This search looks for the pressure that brings the volume per atom of Al2Ga3BN6 (Cm) to 9.96 Å³, within 0.02 Å³, using PBEsol in VASP. Calculations are available at 0, 2, 4 and 6 GPa and at no other settings.

The first run, at 4 GPa, gives 9.91 Å³. Pressure lowers the volume per atom. With the current value too low, that points to 2 GPa, which gives 10.00 Å³. The target of 9.96 Å³ is bracketed by 2 GPa and 4 GPa, adjacent settings whose results both fall outside the tolerance. The nearer one is 2 GPa (10.00 Å³). By straight-line interpolation the target would be reached at about 2.9 GPa.